**Looking through films with (10-10) faces for a target maximum atomic spin moment**

Here is how I searched the 11 films with (10-10) faces for one with a maximum atomic spin moment of 1.83 μB, to within 0.06 μB. Each maximum atomic spin moment was calculated separately with PBEsol in VASP 6.6.1. The table below lists the density of states near the Fermi level of each candidate, taken from earlier calculations.

| candidate | crystal structure | film | DOS within 0.2 eV of the Fermi level (states/eV per atom) |
|---|---|---|---|
| Mn3Sb2As(10-10) | – | 10 Å, As at the surface | 0.62 |
| CoNi(10-10) | R-3m | 5.6 Å | 1.41 |
| MnSb(10-10) | NiAs type | 6.9 Å | 0.59 |
| Ba2TiMnTeSe5(10-10) | – | 12 Å, Te at the surface | 0.36 |
| FeGe(10-10) | – | 7 Å, Ge at the surface | 0.86 |
| Co3Ni2Ir(10-10) | P-3m1 | 8.8 Å | 1.30 |
| NaCr2Ag3O4(10-10) | – | 10 Å, Na at the surface | 0.35 |
| CrSb(10-10) | NiAs type | 3.4 Å | 0.87 |
| CoNi2O3(10-10) | P-3m1 | 5.0 Å | 1.05 |
| MnPdTe2(10-10) | P-3m1 | 7.1 Å | 0.58 |
| VCrSe2(10-10) | P-3m1 | 6.3 Å | 0.85 |

The choice was guided by earlier results for films with (10-10) faces, where those with a higher density of states near the Fermi level mostly have a smaller maximum atomic spin moment. For MnSb(10-10), the first one I calculated, the result was 3.25 μB. Since the result was above the target, I moved to Co3Ni2Ir(10-10), with a higher density of states near the Fermi level of 1.30 states/eV per atom, and got 1.86 μB. That makes this crystal the one being looked for, and the search stops here.